Volume per atom of AlP (zinc blende) as a function of biaxial strain in the (111) plane

The question is which biaxial strain in the (111) plane brings the volume per atom of AlP (zinc blende) to 19.43 Å³, with a tolerance of 0.03 Å³. It is answered with LDA calculations in GPAW. Only the following settings can be computed: -2.4, -1.6, -0.8 and 0 %.

The initial run is at 0 %. It gives 20.09 Å³. The next run uses −0.8 % and gives 19.86 Å³. It was chosen because the value so far is too high and stretching a crystal usually gives it more volume. The linear estimate from the last two runs is about −2.30 %. The closest setting that can be run is −2.4 %, and it gives 19.41 Å³. The result lies close enough to the target of 19.43 Å³, so no further run is needed.